## Screening of crystals of three elements for a target formation energy

Among 12 crystals of three elements, a crystal with a formation energy of -2.52 eV/atom (tolerance 0.09 eV/atom) was sought. Each candidate was calculated in turn with PBEsol in Quantum ESPRESSO. The mean nearest-neighbour distance of each candidate was already known from earlier calculations and is listed below.

```json
[
  {"candidate": "SiPbO3 (cubic perovskite)", "mean nearest-neighbour distance (Å)": 2.01},
  {"candidate": "YCo2Ge2 (I4/mmm)", "mean nearest-neighbour distance (Å)": 2.45},
  {"candidate": "HfV3O8 (P-4m2)", "mean nearest-neighbour distance (Å)": 1.91},
  {"candidate": "CsRb3H4 (Pm-3m)", "mean nearest-neighbour distance (Å)": 3.01},
  {"candidate": "Sc2SiO5 (Cmc2_1)", "mean nearest-neighbour distance (Å)": 1.85},
  {"candidate": "Y2AuO4 (I4/mmm)", "mean nearest-neighbour distance (Å)": 2.17},
  {"candidate": "NiPtSi2 (Pmc2_1)", "mean nearest-neighbour distance (Å)": 2.32},
  {"candidate": "Mg3SeO2 (P-3m1)", "mean nearest-neighbour distance (Å)": 2.29},
  {"candidate": "K2PbO3 (Cmcm)", "mean nearest-neighbour distance (Å)": 2.25},
  {"candidate": "Ag5Br4F (I4/mmm)", "mean nearest-neighbour distance (Å)": 2.56},
  {"candidate": "Al2InAs3 (P3m1)", "mean nearest-neighbour distance (Å)": 2.48},
  {"candidate": "CsCdH3 (cubic perovskite)", "mean nearest-neighbour distance (Å)": 2.29}
]
```

The choice was guided by earlier results for crystals of three elements, among which a larger mean nearest-neighbour distance mostly went with a higher formation energy. A first calculation for NiPtSi2 returned -0.66 eV/atom. The value was above the target. Sc2SiO5 followed, with a smaller mean nearest-neighbour distance of 1.85 Å, and yielded -3.23 eV/atom. A straight-line estimate through the two latest results pointed to a mean nearest-neighbour distance near 1.98 Å. Among the candidates left, SiPbO3 (2.01 Å) was closest. Its result was -1.94 eV/atom. Drawing a straight line through the last two points gave a mean nearest-neighbour distance of about 1.94 Å. HfV3O8, with 1.91 Å, was nearest among those left and yielded -2.53 eV/atom. This crystal satisfied the criterion, and the search was closed.